I tried to determine the biaxial strain in its plane at which Sn2TeSe (single layer) reaches a minimum direct gap of 1.096 eV, allowing a deviation of 0.010 eV. All runs were done with r2SCAN in VASP. Only -1, 0, +1 and +2 % could be used as settings in my runs.

For a starting point I chose 0 %. This gave 1.167 eV. The value was above the target, but with only one run I did not know in which direction to change the setting. I therefore tried +2 % next and got 1.298 eV. From a linear estimate based on the last two runs, the target should be at about -1.1 %. I ran the closest available setting, -1 %, and got 1.098 eV. That is close enough to the target of 1.096 eV, and the search ended after three runs.

The runs I made, listed in the same order as I did them, are shown in this table.

```
strain (%)  minimum direct gap (eV)
0                             1.167
2                             1.298
-1                            1.098
```